The search concerns 10 crystals that contain arsenic, and the goal is a longitudinal speed of sound of 5.173 km/s, within 0.070 km/s. With PBE in VASP 6.6.1, the candidates are calculated one at a time. Values of the mean nearest-neighbour distance, known from earlier calculations, are available for all candidates and are gathered below.

| candidate | mean nearest-neighbour distance (Å) |
|---|---|
| Al2GaSb2As (Pm) | 2.58 |
| NiAs2 (Pa-3) | 2.41 |
| GaInSbAs (Pmm2) | 2.63 |
| CaMgAsBr (Pmm2) | 2.71 |
| AlIn3Sb3As (R3m) | 2.68 |
| Al2AsP (P2_13) | 2.38 |
| BeGeAs2 (I-42d) | 2.32 |
| Al4Sb2AsP (P-42m) | 2.51 |
| AlGeAsSe (P4/mmm) | 2.71 |
| Ga3BAs4 (P-43m) | 2.29 |

Previous results for crystals that contain arsenic indicate that a larger mean nearest-neighbour distance mostly comes with a lower longitudinal speed of sound. Candidates are chosen with this in mind.

The first candidate is AlIn3Sb3As, whose longitudinal speed of sound comes out at 3.719 km/s.

This is too low, so a crystal with a smaller mean nearest-neighbour distance comes next: NiAs2, with 2.41 Å. It gives 5.172 km/s.

The crystal sought is therefore this one, found within the tolerance of the target after two runs.